### Selecting crystals of the ReO3 type by their maximum zone-centre phonon frequency without LO shift: a worked example

The question is which of 8 crystals of the ReO3 type reaches a maximum zone-centre phonon frequency without LO shift of 388.0 cm⁻¹, to within 10.0 cm⁻¹. Each candidate is calculated separately with r2SCAN, using the unnamed plane-wave code. The table below lists the volume per atom for each candidate. These values come from earlier calculations.

```json
[
  {"candidate": "Cu3As", "volume per atom (Å³)": 23.238},
  {"candidate": "OsO3", "volume per atom (Å³)": 12.966},
  {"candidate": "MoO3", "volume per atom (Å³)": 13.606},
  {"candidate": "Au3N", "volume per atom (Å³)": 19.630},
  {"candidate": "Li3N", "volume per atom (Å³)": 14.396},
  {"candidate": "ReO3", "volume per atom (Å³)": 13.147},
  {"candidate": "Cu3N", "volume per atom (Å³)": 13.575},
  {"candidate": "Cu3P", "volume per atom (Å³)": 20.447}
]
```

The choice is guided by earlier results for crystals of the ReO3 type. In these, the crystals with a larger volume per atom mostly have a lower maximum zone-centre phonon frequency without LO shift. Starting with Li3N, we obtain 679.1 cm⁻¹. This is too high, so the next candidate should have a larger volume per atom. We take Cu3As, whose volume per atom is 23.238 Å³. It gives 337.4 cm⁻¹. From the last two results, a straight line points to a volume per atom near 21.929 Å³. Cu3P is nearest among those left, with 20.447 Å³, and gives 439.5 cm⁻¹. The search ends here without a match. From the results so far and the rule that guided the search, the wanted crystal should have a volume per atom between 20.447 Å³ and 23.238 Å³. None of the untried candidates falls in that range. The closest result was that of Cu3As, at 337.4 cm⁻¹.